We want to know at which biaxial strain in the (0001) plane the mean nearest-neighbour distance of MgZnSe2 (P3m1) comes to 2.441 Å, give or take 0.001 Å. The calculations were done with PET-OMAD-S+D3(BJ) in UPET 0.3.1. I should say that runs are possible at -1.6, -0.8, 0, +0.8 and +1.6 % and at nothing in between.

I started at 0 %, which gave 2.448 Å. Up to now the value is too high. It is known that stretching a crystal usually moves its atoms apart. Following that, the search moves on to -0.8 %, where the result is 2.441 Å. That meets the target within the tolerance, so there was no need to go further. In all, the search used two runs.